Which of the crystals that contain caesium has the wanted density?

Using PBEsol in the unnamed code, we calculate the density of 9 crystals that contain caesium one at a time until one reaches 5.82 g/cm³, within 0.20 g/cm³. Below we list the mean atomic mass of the candidates, known beforehand.

| candidate | structure | mean atomic mass (u) |
|---|---|---|
| Cs4P2S5 | Cm | 68.5 |
| CsSrCl3 | cubic perovskite | 65.4 |
| Cs2TeCl6 | Fm-3m | 67.3 |
| Cs4Ti2S5 | Cm | 71.6 |
| Cs2Ba2Br3Cl3 | Pmm2 | 88.7 |
| CsTlO | C2/m | 117.8 |
| Cs2InAgBr3Cl3 | Cmcm | 83.5 |
| Cs2AgPBr6 | P4/mmm | 88.4 |
| CsTlOs4O12 | I-4m2 | 71.7 |

Earlier results for crystals that contain caesium show that those with a higher mean atomic mass mostly have a higher density. We use this to guide the choice.

1. For Cs4Ti2S5, our first candidate, the density is 3.02 g/cm³.
2. That is too low, so we turn to a crystal with a higher mean atomic mass: Cs2Ba2Br3Cl3, with 88.7 u. It gives 3.35 g/cm³.
3. The value is too low. Next comes CsTlO, whose mean atomic mass of 117.8 u is higher, and it gives 7.12 g/cm³.

After three runs, we stop the search. The rule and the results point to a mean atomic mass between 88.7 u and 117.8 u, and no candidate we have not yet tried lies in that window. CsTlO comes closest, with 7.12 g/cm³.